Using r2SCAN in GPAW 26.7.0, we searched for the biaxial strain in the (0001) plane at which the minimum direct gap of CsMgCl3 (P6_3/mmc) equalled 5.93 eV within 0.01 eV. We took the crystal structures as previously relaxed with PBE. Calculations were limited to the settings -0.5, 0, +0.5 and +1 %.

A first run was made at 0 %. It gave 5.90 eV. The value was too low. Since one run could not tell us the direction, we tried -0.5 % next and obtained 5.93 eV. This was within the tolerance of the target, and the search ended after two runs.